## Screening crystals that contain titanium for a target band gap

Among 10 crystals that contain titanium, a crystal is sought whose band gap lies within 0.1 eV of 2.5 eV. The band gap is obtained candidate by candidate from PBEsol calculations in Quantum ESPRESSO 7.5.

The candidates and their mean nearest-neighbour distances, as known from earlier calculations, are summarised below.

| candidate | structure | mean nearest-neighbour distance (Å) |
|---|---|---|
| Ti3Al8Mo | Imm2 | 2.68 |
| TiWSiC | R3m | 2.23 |
| ZrHf2Ti2N5 | Imm2 | 2.17 |
| SrCaTi2O6 | I-42m | 2.06 |
| HfTiW2Si4 | Pm | 2.53 |
| TiSi2N4 | R3m | 1.86 |
| Mg2TiO4 | spinel | 1.91 |
| TiGe | P2_13 | 2.61 |
| HfTiSiGeO8 | I-4m2 | 1.75 |
| Li2TiO3 | Immm | 1.97 |

Within crystals that contain titanium, earlier results suggest that the band gap is mostly smaller where the mean nearest-neighbour distance is larger. The candidates are chosen with this in mind.

The first candidate is ZrHf2Ti2N5, whose band gap comes out as 0.0 eV.

The last result is too low, so a crystal with a smaller mean nearest-neighbour distance was taken next: HfTiSiGeO8, with a mean nearest-neighbour distance of 1.75 Å. It gave 2.7 eV.

Joining the last two results by a straight line gives a mean nearest-neighbour distance of about 1.78 Å for the target. Among those left, TiSi2N4 (1.86 Å) is nearest, and its result was 1.6 eV.

The search now ends without a result. According to the results so far and the rule that directed the search, a mean nearest-neighbour distance between 1.75 Å and 1.86 Å would be needed. None of the candidates not yet tried has a value in that range. The closest result belongs to HfTiSiGeO8, with 2.7 eV.